**Search among crystals of space group Pmm2 that contain carbon for a crystal with the wanted density**

Aim: find among 16 crystals of space group Pmm2 that contain carbon one whose density is 12.697 g/cm³, within 0.300 g/cm³. Candidates are run one by one with r2SCAN in GPAW. Below, for each candidate, is its mean atomic mass, which is known beforehand.

```
candidate,mean atomic mass (u)
Si6GeC5,25.10
GeSiC2,31.18
NbMoC2,53.22
TaSiC2,58.26
TiNbW2C4,69.56
ZrSiSnC,62.51
Si2Ge3Pb2C,87.56
HfTa2MoC4,85.55
Ta2NbVC4,69.22
GeSn6C5,70.41
SnGeSiC,57.86
NbWC2,75.19
NbVCN,42.47
WMoC2,75.95
WMo3C4,64.97
Si2SnC,46.72
```

Earlier results for crystals of space group Pmm2 that contain carbon show that those with a higher mean atomic mass mostly have a higher density, which guides the choice here.

We begin with NbVCN. Its density is calculated as 6.112 g/cm³. Too low. Moving to a higher mean atomic mass, we try WMoC2 (75.95 u), which gives 12.170 g/cm³. Since that is too low, HfTa2MoC4 is run next for its higher mean atomic mass (85.55 u). It gives 12.627 g/cm³. That is the one. Three runs in all.